# Searching crystals of space group Pnma for a wanted formation energy

Using SevenNet-0+D3(BJ) in SevenNet, candidates among 14 crystals of space group Pnma are calculated one by one until one has a formation energy within 0.10 eV/atom of −2.01 eV/atom.

The volume per atom of each candidate is known from earlier calculations:

| candidate | volume per atom (Å³) |
|---|---|
| BiSCl | 25.2 |
| CaF2 | 12.5 |
| LaInO3 | 14.2 |
| Sb2Te3 | 31.6 |
| SbSI | 28.9 |
| Sb2S3 | 22.7 |
| BaO2 | 17.1 |
| Mg2SiO4 | 10.4 |
| Sb2Se3 | 26.1 |
| MgSiO3 | 8.1 |
| TaAsO5 | 16.1 |
| NbAsO5 | 16.3 |
| BiSI | 29.9 |
| BiF3 | 13.4 |

Earlier results for crystals of space group Pnma show that those with a larger volume per atom mostly have a higher formation energy. This guides the choice of the next candidate. Starting with CaF2, the result is −3.95 eV/atom. The result lies below the target, so BiSCl, whose volume per atom is larger at 25.2 Å³, is tried. It gives −0.83 eV/atom. From the last two results, a linear estimate points to a volume per atom of about 20.4 Å³. Of the remaining crystals, Sb2S3, at 22.7 Å³, is nearest. It gives −0.40 eV/atom. Against the rule of thumb, Sb2S3 moved the value away from the target. The volume per atom alone does not decide, and the search goes on. To bring the value down, BiF3 is taken next, since its volume per atom is smaller (13.4 Å³). The result is −2.46 eV/atom. Next comes TaAsO5, whose volume per atom of 16.1 Å³ is nearest to 15.4 Å³, where a straight line through the last two results reaches the target. It gives −2.05 eV/atom. Here the crystal meets the target of −2.01 eV/atom, and no further candidates need checking.